At what strain along [001] under uniaxial stress does the density of ZrTi2TaVN5 (Imm2) reach 8.06 g/cm³, to within 0.01 g/cm³? Calculations with PBE in Quantum ESPRESSO answer the question. The choice is limited, as the calculations can be carried out only at -4.5, -3, -1.5 and 0 %.

We begin at 0 %, which yields 7.90 g/cm³. So far the value is too low. Since stretching a crystal usually lowers its density, the next setting to try is -1.5 %, which gives 7.96 g/cm³. On a straight line through the last two points, the target falls at about -4.0 %. The closest setting we can use is -4.5 %, and it yields 8.06 g/cm³. The result is within the tolerance, so the search finishes after three runs.